Which strain along [010] under uniaxial stress brings the volume per atom of GaIn3Te4 (Pmmm) to 29.050 Å³, within 0.020 Å³? Calculations with r2SCAN, done in VASP 6.6.1, settle this. Only the settings -2.4, -1.6, -0.8 and 0 % can be computed.

First run at 0 %. Result: 29.157 Å³. The value so far is too high. Since stretching a crystal usually gives it more volume, the next setting is −0.8 %. It gives 29.044 Å³. This is within the tolerance. The search ends. Exactly 29.050 Å³ lies at about −0.758 %, interpolated between the runs.